The question here is at which biaxial strain in the (001) plane the density of Si2GeC (Pm) reaches 4.042 g/cm³, within 0.007 g/cm³. I answered it with PET-MAD-S 1.6 calculations in UPET 0.3.1. I could run the calculations only at the following settings: -2.25, -1.5, -0.75 and 0 %.

The starting point was 0 %, where the value came out as 3.945 g/cm³. The last result was too low, and because stretching a crystal usually lowers its density, the following run used −0.75 %. It returned 3.993 g/cm³. A linear estimate from the last two results puts the target near −1.52 %. I used the closest available setting, −1.5 %, which gave 4.041 g/cm³. Since this value lies within the tolerance, no further runs were needed, and the search took three runs in total.

The runs described above are listed below in the order in which I carried them out.

\begin{tabular}{lr}
\hline
strain (\%) & density (g/cm³) \\
\hline
0 & 3.945 \\
-0.75 & 3.993 \\
-1.5 & 4.041 \\
\hline
\end{tabular}